The question here is which of the 11 crystals of two elements comes to a density of 6.4 g/cm³, to within 0.1 g/cm³. Calculations are done one candidate at a time, with PBE+D4 in GPAW.

The candidates and their previously known mean atomic mass are listed here.

```
candidate,mean atomic mass (u)
MoSi2 (I4/mmm),50.7
HgS (rock salt),116.3
HfTe2 (CdI2 type),144.6
ScGa3 (Cu3Au type),63.5
ZrSe2 (CdI2 type),83.1
HgSe (zinc blende),139.8
SrO (rock salt),51.8
MgB2 (P6/mmm),15.3
HoSe (rock salt),122.0
TaS2 (P6_3/mmc),81.7
SbAs (R3m),98.3
```

The choice was guided by earlier results for crystals of two elements: where the mean atomic mass is higher, the density is mostly higher as well.

1. Starting with HoSe, the calculated density is 8.4 g/cm³.
2. With the result too high, the next choice is TaS2, which has a lower mean atomic mass (81.7 u). The calculation gives 7.2 g/cm³.
3. On a linear estimate the target corresponds to a mean atomic mass of about 54.8 u. Among those left, SrO lies closest with 51.8 u. Its result is 5.0 g/cm³.
4. Draw a straight line through the last two results. It reaches the target near a mean atomic mass of 70.8 u. The closest remaining candidate is ScGa3 (63.5 u), and it gives 6.4 g/cm³.

This crystal is therefore the one sought, and the search ends here.